Determination of the strain along [0001] under uniaxial stress that yields a target volume per atom in GaIn4Sb3P2 (R3m)

This section determines the strain along [0001] under uniaxial stress at which the volume per atom of GaIn4Sb3P2 (R3m) equals 31.085 Å³ to within 0.030 Å³, using PET-OMat-S calculations in UPET. Runs can be performed at 0, +0.8, +1.6 and +2.4 % and at no other settings.

A first calculation at 0 % gives 31.013 Å³. The current value is too low. It is known that stretching a crystal usually gives it more volume. The search therefore moves to +0.8 %, which yields 31.146 Å³. No available setting meets the tolerance. The neighbouring settings 0 % and +0.8 % bracket the target of 31.085 Å³, and of these +0.8 % comes closest, with 31.146 Å³. Interpolating linearly between them gives an estimate of about +0.43 %.